Which thickness of a film with (110) faces gives MgCdSe2 (I-42d) a mean nearest-neighbour distance of 2.5398 Å, within 0.0010 Å? To find out, we calculate the mean nearest-neighbour distance with PBEsol in VASP at several settings. The choice is restricted to 4.2, 6.4, 8.5 and 10.6 Å, since these are the only settings at which a run can be made.

The first run, at 4.2 Å, gives 2.5219 Å. An extreme setting was used first, and it produced a value below what we want. The search can only go one way from there. The next run, with 8.5 Å, gives 2.5450 Å. Since 4.2 Å and 8.5 Å bracket the target, the next run is at 6.4 Å, between the two. The result is 2.5397 Å. That is close enough to the target of 2.5398 Å, so we stop.